One candidate at a time, PBEsol runs in VASP look for a crystal among 12 crystals that contain cadmium with a refractive index of 1.687, within 0.030. Earlier calculations already provide the minimum direct gaps of the candidates, shown here:

```
candidate          structure  minimum direct gap (eV)
MgZn2CdS4                 Cm                      1.9
Zn2BeCd3S6              P3m1                      1.4
CsCdCl3     cubic perovskite                      2.2
ZnCd2F6                P-3m1                      3.3
MgCdSeS                 Pmm2                      1.6
CdCS3                   R-3c                      1.4
Mg4ZnCdO6               P2/m                      2.5
Mg2ZnCdO4               R-3m                      1.8
ZnCdGe2O6                 R3                      2.0
CdSi2SnO6               C2/c                      3.1
CdHF            half-Heusler                      2.1
K2CdCl4               I4/mmm                      3.6
```

Since a larger minimum direct gap has mostly meant a lower refractive index for crystals that contain cadmium in earlier results, the next candidate is picked by its minimum direct gap.

First candidate: CdCS3, with a refractive index of 2.817. This is too high. The next candidate should have a larger minimum direct gap. ZnCd2F6, at 3.3 eV, gives 1.695. This is the crystal that was wanted, and the search ends.